**Biaxial strain in the (001) plane needed for a given density in KVCuN2 (P-4m2)**

For KVCuN2 (P-4m2), the biaxial strain in the (001) plane is sought at which the density comes to 3.99 g/cm³ (within 0.01 g/cm³). The runs use SevenNet-0 in SevenNet 0.13.0. The accessible settings are limited to -1.5, -1, -0.5 and 0 %.

The search starts at −1.5 %, which gives 4.06 g/cm³. So far the value is too high, and stretching a crystal usually lowers its density. Hence the next run uses −1 %. Result: 4.02 g/cm³. The last two runs give a linear estimate of about −0.63 %. At −0.5 %, the nearest available setting, the result is 3.99 g/cm³. The target 3.99 g/cm³ is met within the tolerance, and the search ends.